Runs with HSE06@PBE in GPAW are to find the biaxial strain in the (0001) plane at which the band gap of WMoSeS3 (P3m1) is 1.00 eV, within 0.01 eV. Structures were relaxed beforehand with PBE+D3(BJ). Choice of setting is restricted to -1.6, -0.8, 0 and +0.8 %.

Start at -0.8 %, giving 1.05 eV.

Too high, and the direction is not yet known, so a second run at -1.6 %: 1.08 eV.

A straight line through the last two runs reaches the target near +0.53 %. The nearest available setting is +0.8 %, which gives 0.81 eV.

The results at -0.8 % and +0.8 % straddle the target. 0 % lies between and gives 0.99 eV.

This is within tolerance, and the search ends after four runs.

By interpolation between runs, 1.00 eV itself lies at about -0.133 %.